Choosing the biaxial strain in the (0001) plane that gives NiCuSe2 (P3m1) a wanted volume per atom

We look for the biaxial strain in the (0001) plane at which NiCuSe2 (P3m1) has a volume per atom of 19.082 Å³. A deviation of up to 0.040 Å³ is accepted. The calculations use PET-OMat-S in UPET. The only settings that can be computed are -2, -1, 0, +1 and +2 %.

The search starts at −2 %. The result is 18.467 Å³. At this point the value is too low. The relevant fact is that stretching a crystal usually gives it more volume. This points to 0 % as the next setting. The run gives 18.834 Å³. A linear estimate from the last two runs puts the target near +1.4 %. The closest setting that can be used is +1 %. The run there gives 19.055 Å³. The result falls inside the tolerance. The search is complete.